### Search over biaxial strain in the (0001) plane for a target volume per atom of MoTeSe (P-3m1)

At which biaxial strain in the (0001) plane does the volume per atom of MoTeSe (P-3m1) reach 19.90 Å³, within 0.07 Å³? PET-OMAD-S+D3(BJ) calculations in UPET 0.3.1 answer this. Only -3.6, -2.4, -1.2 and 0 % are available as settings for the runs.

At 0 %, the first result is 20.74 Å³. So far the result is too high, and stretching a crystal usually gives it more volume. The search therefore moves to −2.4 % and obtains 20.09 Å³.

A straight line through the last two results points to roughly −3.1 %. We take −3.6 %, the nearest setting available, and get 19.75 Å³. Neither −3.6 % nor −2.4 %, two neighbouring settings, gives a result within the tolerance, although 19.90 Å³ lies between their results. −3.6 % comes closest with 19.75 Å³. The interpolated setting is about −3.1 %.